### Identifying a crystal of suitable mean nearest-neighbour distance among crystals that contain magnesium

The task is to identify which of 10 crystals that contain magnesium reaches a mean nearest-neighbour distance of 2.946 Å within 0.050 Å. Calculations with PBE in VASP 6.6.1 treat one candidate at a time.

The candidates and their known mean atomic mass are listed in the table below.

| candidate | structure | mean atomic mass (u) |
|---|---|---|
| Ba3MgZn2B3O9F3 | R3 | 38.12 |
| Mg3Al2Pd3 | Pmm2 | 55.77 |
| MgMnSe2 | P-4m2 | 59.30 |
| MgSi2GeN4 | I-4 | 26.14 |
| Mg4SO3 | Pm-3m | 22.16 |
| BaMgGe | P4/nmm | 78.09 |
| LaMg2In9 | P-3m1 | 101.74 |
| Mg2ZnCdSe4 | Cm | 67.79 |
| Mg2ZnCu3 | R-3m | 50.77 |
| Mg5Cd | C2/m | 38.99 |

Among crystals that contain magnesium, a higher mean atomic mass mostly goes with a larger mean nearest-neighbour distance, according to earlier results. The search makes use of this.

The calculation for MgSi2GeN4, taken first, yields 1.881 Å. This result is too low, so the next candidate has a higher mean atomic mass: BaMgGe, with 78.09 u. It gives 3.067 Å. A straight line through the previous two results reaches the target at a mean atomic mass of about 72.79 u. Calculating Mg2ZnCdSe4, the closest remaining candidate at 67.79 u, gives 2.551 Å. No untried candidate has a mean atomic mass between 67.79 u and 78.09 u, which is the range that the guiding rule and the results so far indicate for the wanted crystal. The search therefore stops at this point. Its closest result was the value of 3.067 Å for BaMgGe.